Determination of the biaxial strain in the (10-10) plane that yields a prescribed minimum direct gap in MgTe (wurtzite)

The biaxial strain in the (10-10) plane at which the minimum direct gap of MgTe (wurtzite) reaches 2.72 eV, within 0.03 eV, is sought here by calculations with HSE06 in VASP. Prior to these calculations, the structures were relaxed with PBEsol. The settings considered here are restricted to 0, +1.5, +3 and +4.5 %.

An initial run is made at 0 % and results in 3.28 eV. Since the result at the outermost setting already exceeded the target, only settings on one side were left. The calculation was then repeated with +1.5 %, which gave 3.12 eV. A linear estimate from the last two runs places the target near +5.3 %. The closest setting available is +4.5 %, and it yields 2.73 eV. The result is therefore sufficiently close to the target of 2.72 eV, and no further runs were needed.